### Step by step: choosing the strain along [001] under uniaxial stress for a wanted mean nearest-neighbour distance in ZrTi3O8 (C222)

In this example we wanted to know at which strain along [001] under uniaxial stress the mean nearest-neighbour distance of ZrTi3O8 (C222) reached 1.9330 Å, within 0.0010 Å. We answered this with PBEsol calculations in VASP 6.6.1. We restricted ourselves to -3, -1.5, 0, +1.5 and +3 %, because no calculations could be carried out at any other setting.

We began with a run at 0 %, which gave 1.9385 Å. At this point the value was too high. We knew that stretching a crystal usually moves its atoms apart, so we chose −3 % as the next setting, on the side that this pointed to. It gave 1.9285 Å. The last two runs defined a straight line, which met the target at about −1.6 %. We chose −1.5 % as the nearest setting, and it gave 1.9333 Å. This was within the tolerance, so the search stopped here.